# Search over share of Al replaced by Ga for a target band gap of MgAl2O4 (R3m)

At which share of Al replaced by Ga does the band gap of MgAl2O4 (R3m) reach 2.85 eV, within 0.10 eV? PBEsol calculations in VASP 6.6.1 answer this. Runs can be done only at 0, 25, 50, 75 and 100 %.

Starting point: 100 %, giving 2.51 eV. Since the first run, at an extreme setting, came out too low, the search can only move in one direction. 75 % is next and yields 2.79 eV. That meets the target 2.85 eV within the tolerance. Search complete after two runs.